## Matching a wanted effective electron mass within a set of crystals that contain zinc

Among 9 crystals that contain zinc, one was sought whose effective electron mass came to 0.309 mₑ, to within 0.008 mₑ. The candidates were calculated one by one with PBE+D3(BJ), using GPAW. Relaxation of the crystal structures had been carried out earlier, with PBE. The table below lists the minimum direct gap of the candidates, taken from earlier calculations.

| candidate | structure | minimum direct gap (eV) |
|---|---|---|
| Lu2ZnS4 | spinel | 0.698 |
| MgZnCdS3 | P3m1 | 1.689 |
| ZnSiO3 | R32 | 3.386 |
| Zn3HgS4 | P3m1 | 0.834 |
| Zn2CdHgTe4 | Cm | 0.344 |
| Mg3ZnO4 | Cmmm | 3.237 |
| MgZn2SeS2 | I-4m2 | 1.884 |
| MgZn5O6 | R3 | 1.130 |
| Zn2CdHgS4 | P3m1 | 0.707 |

The selection was guided by earlier results for crystals that contain zinc, in which the effective electron mass was mostly larger where the minimum direct gap was larger.

Starting with MgZn5O6, the calculation gave 0.188 mₑ. This was too low, so a crystal with a larger minimum direct gap was taken next: Mg3ZnO4, whose minimum direct gap was 3.237 eV. It gave 0.299 mₑ. As the value was below the target, ZnSiO3 was calculated next, having a larger minimum direct gap, 3.386 eV. It gave 0.306 mₑ. The crystal examined last was accordingly the one being looked for.